What share of La replaced by Y gives LaAlO3 (cubic perovskite) the wanted volume per atom

I search for the share of La replaced by Y that gives LaAlO3 (cubic perovskite) a volume per atom of 10.24 Å³ (tolerance 0.04 Å³), calculating with PBE in the unnamed code. I can only run the calculations at 0, 25, 50, 75 and 100 %.

Run 1, at 50 %, gives 10.66 Å³. Too high, and the direction is unknown after one run. Second run at 0 %: 11.08 Å³. A straight line through the last two runs reaches the target at about 100 %. The nearest available setting is 100 %, which gives 10.24 Å³. The result matches the target of 10.24 Å³ closely enough, so I end the search.